To find the strain along [100] under uniaxial stress at which Si3GeO8 (Pmmm) has a mean nearest-neighbour distance of 1.789 Å (within 0.001 Å), I did a series of r2SCAN runs with GPAW 26.7.0. I should mention that I'm limited to 0, +0.5, +1 and +1.5 %, and runs at any other setting aren't possible.

The first run, at 0 %, gave 1.786 Å. So far the value had come out too low. As stretching a crystal usually moves its atoms apart, the sensible next step was +0.5 %, and that run gave 1.789 Å. That falls within the tolerance, so no further runs were needed.